A search among crystals of three elements for a given minimum direct gap

The minimum direct gap of 11 crystals of three elements is not yet known. One with 3.3 eV, within 0.2 eV, is wanted. They are calculated one at a time with HSE06 in VASP. Before these calculations, all crystal structures had been relaxed with r2SCAN. The mean atomic mass of each candidate is listed below. These values are already known.

\begin{tabular}{lrr}
\hline
candidate & structure & mean atomic mass (u) \\
\hline
Al3Ga2Sb5 & I-4m2 & 82.9 \\
BaCu2O2 & I4\_1/amd & 59.3 \\
BaZrTe3 & Pnma & 122.3 \\
Al5GaSb6 & P3m1 & 77.9 \\
BeGeN2 & I-42d & 27.4 \\
Ta4Ag2O11 & R-3c & 65.6 \\
Mg2TeSe & P-4m2 & 63.8 \\
In3As2P & Imm2 & 87.5 \\
Li3PO4 & Pnma & 14.5 \\
NbVO5 & Cm & 32.0 \\
InBO3 & R-3c & 34.7 \\
\hline
\end{tabular}

In crystals of three elements, mean atomic mass and minimum direct gap mostly move in opposite directions, according to earlier results. So a higher mean atomic mass points to a smaller minimum direct gap. This guides the choice. BaZrTe3 goes first and gives 0.4 eV. This is below the target. A candidate with a lower mean atomic mass is needed, and Al3Ga2Sb5 (82.9 u) is chosen. It gives 1.3 eV. The result is below the target, so a crystal with a lower mean atomic mass comes next. This is BaCu2O2, with 59.3 u. Its result is 2.7 eV. That is too low. The next candidate has a lower mean atomic mass. It is NbVO5, at 32.0 u, and it gives 3.4 eV. This is the crystal sought. The search took four runs.